I search for the biaxial strain in the (0001) plane that gives GaPO4 (P3_121) a band gap of 4.496 eV (tolerance 0.008 eV), calculating with PBE in Quantum ESPRESSO 7.5. My calculations are restricted to -2.4, -1.2, 0, +1.2 and +2.4 %, so the answer has to come from those runs.

The first setting I try is 0 %. Result: 4.450 eV.

Too low, and the direction is unknown after one run. Second run at +2.4 %: 4.340 eV.

A straight line through the last two runs reaches the target at about −1.0 %. The nearest available setting is −1.2 %, which gives 4.497 eV.

Close enough to 4.496 eV. I stop the search after three runs.